The search concerns 13 crystals of three elements. The aim is to find one with an effective electron mass of 0.569 mₑ ± 0.020 mₑ, calculating the candidates one at a time with AM05 in Quantum ESPRESSO. The structures used here are those obtained by relaxation with PBEsol. The band gap of each candidate is known from earlier calculations and is listed below.

```json
[
  {"candidate": "LuYO3", "structure": "I4/mcm", "band gap (eV)": 2.54},
  {"candidate": "CaSO4", "structure": "Cmcm", "band gap (eV)": 6.20},
  {"candidate": "Cd3Se2S", "structure": "I-4m2", "band gap (eV)": 0.65},
  {"candidate": "Si2GeO6", "structure": "C2", "band gap (eV)": 4.75},
  {"candidate": "Zn4TeS3", "structure": "P3m1", "band gap (eV)": 0.31},
  {"candidate": "LiH2N", "structure": "I-4", "band gap (eV)": 3.36},
  {"candidate": "NaLi5P2", "structure": "P3m1", "band gap (eV)": 0.86},
  {"candidate": "AlGa4P5", "structure": "R3m", "band gap (eV)": 1.50},
  {"candidate": "Na2CuBr3", "structure": "P-3m1", "band gap (eV)": 1.45},
  {"candidate": "Si2GeO6", "structure": "C222", "band gap (eV)": 4.66},
  {"candidate": "NaBCl4", "structure": "Cmcm", "band gap (eV)": 5.63},
  {"candidate": "Cd5Te4Se", "structure": "R3m", "band gap (eV)": 0.41},
  {"candidate": "HfSi2O6", "structure": "C222", "band gap (eV)": 5.10}
]
```

The choice is guided by earlier results for crystals of three elements. In these, a larger band gap mostly accompanies a larger effective electron mass.

1. Cd5Te4Se is calculated first and gives an effective electron mass of 0.056 mₑ.
2. The value lies below the target. Next comes Si2GeO6 (C2), which has a larger band gap, namely 4.75 eV, and gives 0.531 mₑ.
3. Joining the last two results by a straight line gives a band gap of about 5.10 eV for the target. HfSi2O6, whose band gap is 5.10 eV, is the nearest remaining choice and gives 0.579 mₑ.

This crystal is the one sought, and the search ends.